The aim was to find which of 13 crystals that contain magnesium had a band gap of 0.90 eV, within 0.10 eV. The band gap was calculated with PBEsol in VASP for one candidate at a time. Values of the mean nearest-neighbour distance for each candidate were available from earlier calculations and are listed in the following table.

```
candidate           mean nearest-neighbour distance (Å)
Sr2MgPdO4 (P4/mmm)                                2.078
Mg4SO3 (Pm-3m)                                    2.267
MgPbSe2 (P6_3mc)                                  2.660
Mg4Se3S (P-43m)                                   2.505
Mg2Zn2OF6 (Pmmn)                                  1.976
MgAg2GeS4 (I-42m)                                 2.331
Mg4Bi2Se (P4/mmm)                                 2.881
Mg4Cd4Se3S5 (R3m)                                 2.504
MgSiO3 (Imm2)                                     1.815
MgZn2Hg3Te6 (P3m1)                                2.732
Mg3SbH3 (Pm-3m)                                   2.605
Mg4Ag3Au (Im-3m)                                  2.834
Na4Mg2SeS3 (Fmm2)                                 2.638
```

Among crystals that contain magnesium, a larger mean nearest-neighbour distance had been found mostly to go with a smaller band gap in earlier results. The search made use of this trend. The search began with Sr2MgPdO4, which gave a band gap of 0.00 eV. As the value fell short of the target, the next candidate was MgSiO3, whose mean nearest-neighbour distance was smaller at 1.815 Å. The result was 4.56 eV. A straight line through the last two results put the target at a mean nearest-neighbour distance of about 2.026 Å. Of the candidates left, Mg2Zn2OF6 came nearest, at 1.976 Å, and it gave 3.68 eV. After three runs, the search was closed without a result. The rule that guided it, applied to the values already obtained, called for a mean nearest-neighbour distance between 1.976 Å and 2.078 Å. No candidate that remained untried fell within these bounds, and the nearest value found was 0.00 eV, for Sr2MgPdO4.